## Adjusting share of O replaced by S to reach a target lattice parameter c in Mg2ZnCdO4 (Pm)

The question is: what share of O replaced by S brings the lattice parameter c of Mg2ZnCdO4 (Pm) to 6.2177 Å, to within 0.0500 Å? The calculations use PBEsol in VASP. For this question, the set of allowed settings is fixed: 0, 25, 50, 75 and 100 %.

Starting at 25 %, the calculation gives 5.9795 Å. This is too low. One run does not show which direction to go, so a second run is made at 75 %. It gives 6.5674 Å.

A linear estimate from the last two runs puts the target near 45 %. We use the closest available setting, 50 %. It gives 6.2199 Å. This lies within the tolerance around the target, and the search is complete after three runs.